At which share of Nb replaced by V does the lattice parameter a of YNb6Sn6 (P6/mmm) hit 5.593 Å, within 0.010 Å? We find out by running r2SCAN calculations in GPAW. For this study, runs are limited to 0, 16.7, 66.7, 83.3 and 100 %, with nothing in between.

Our first run is at 16.7 %. It comes out at 5.744 Å. That is too high, and one run does not show which way to move, so the second run goes at 83.3 %. It gives 5.549 Å. From the last two runs, a linear estimate lands at about 68 %. The closest setting we can use is 66.7 %. Result: 5.597 Å. The search ends here, since this is within the tolerance. Total: three runs.